# Finding a target density among crystals that contain hafnium

Among 11 crystals that contain hafnium, we look for one whose density equals 7.66 g/cm³ within 0.30 g/cm³. Quantum ESPRESSO calculates the density at the AM05 level for one candidate at a time. Each candidate's mean atomic mass is already known and appears below.

```
candidate,mean atomic mass (u)
HfSiC2 (P-4m2),57.65
HfPdSi (half-Heusler),104.33
HfPtSi (Pnma),133.89
MgHf3N4 (Pm-3m),76.98
HfTa2 (cubic Laves),180.13
ZrHfO4 (P-4m2),55.62
HfSnS4 (Cmmm),70.91
Hf2NbC2N (P3m1),81.32
Zr2HfCN2 (P3m1),66.83
HfMoN2 (P-6m2),75.61
Li2HfCoP2 (P-4m2),52.21
```

For crystals that contain hafnium, earlier results link a higher mean atomic mass to a higher density in most cases, and the search follows this trend.

The search begins with Zr2HfCN2. Its density comes out at 9.27 g/cm³.

To bring the value down, we pick a crystal with a lower mean atomic mass, ZrHfO4 at 55.62 u. It gives 8.35 g/cm³.

The result exceeds the target. We move to a lower mean atomic mass and take Li2HfCoP2 (52.21 u), which yields 5.54 g/cm³.

After three runs, the search stops with no hit. The rule that guides it points to a mean atomic mass from 52.21 u to 55.62 u, and the remaining candidates all lie outside that window. ZrHfO4 comes closest, with 8.35 g/cm³.